Calculations with PBE in VASP were used to find the share of In replaced by Ga at which In2O3 (Pbcn) attains a volume per atom of 11.52 Å³, within 0.20 Å³. No settings other than 0, 37.5, 50, 75 and 100 % can be used in the calculations.

A first run was made at 0 % and gave 12.86 Å³. With the first run placed at the end of the range and its value found to be too high, the settings on one side were excluded. The calculation at 37.5 % followed and gave 11.59 Å³. The value agrees with the target of 11.52 Å³ within the tolerance, and the search was therefore stopped after two runs.